Screening crystals that contain gadolinium for a target maximum zone-centre phonon frequency without LO shift

The question is which of 12 crystals that contain gadolinium has a maximum zone-centre phonon frequency without LO shift of 536.4 cm⁻¹, within 20.0 cm⁻¹. The maximum zone-centre phonon frequency without LO shift is calculated for one candidate at a time, with SevenNet-l3i5 in SevenNet.

The mean atomic mass of all candidates is already available. It is listed below.

```
candidate	mean atomic mass (u)
Gd2O3 (R-3c)	72
Gd2O3 (P-3m1)	72
Gd2MnFeSi2 (P-4m2)	80
GdAlGa2O6 (Cm)	42
KGdSeO (R3m)	73
GdNiRuSi2 (I-4m2)	75
Gd2TeSe (R-3m)	130
GdNbSe4 (C2/c)	94
GdN (rock salt)	86
GdGa3O6 (R3)	46
GdYTe2 (P-6m2)	125
GdGa2InO6 (Cm)	51
```

Earlier results for crystals that contain gadolinium help here. In them, mean atomic mass and maximum zone-centre phonon frequency without LO shift mostly move in opposite directions. The choice of candidate follows from this.

1. GdNiRuSi2 is the first candidate. It gives a maximum zone-centre phonon frequency without LO shift of 369.6 cm⁻¹.
2. The result is too low. The search moves to a lower mean atomic mass. The next candidate is GdGa3O6, at 46 u. It yields 629.8 cm⁻¹.
3. Drawing a straight line through the two latest results gives a mean atomic mass of about 56 u. The nearest candidate left is GdGa2InO6, with a mean atomic mass of 51 u. Its result is 642.1 cm⁻¹.
4. GdGa2InO6 did not bring the value closer to the target. The rule of thumb fails in this case. So the mean atomic mass does not settle everything. We go on with the search. Since the result is too high, the next candidate has a higher mean atomic mass. It is Gd2O3 (R-3c), whose mean atomic mass is 72 u. The calculation gives 544.1 cm⁻¹.

This is within the tolerance of the target. This crystal is the one we were looking for.